Which biaxial strain in the (0001) plane brings the density of TaNbC2 (P-6m2) to 10.915 g/cm³, within 0.020 g/cm³? Calculations with PW91, done in Quantum ESPRESSO 7.5, settle this. The available settings are -2.4, -1.6, -0.8 and 0 %. No other setting can be run.

The first run, at 0 %, gives 10.633 g/cm³. The value is too low. We know that stretching a crystal usually lowers its density. So we move to -0.8 %. The result is 10.774 g/cm³.

A linear estimate from the last two runs gives about -1.60 %. The run is made at -1.6 %, the nearest setting. Result: 10.912 g/cm³. This is within the tolerance. The search ends.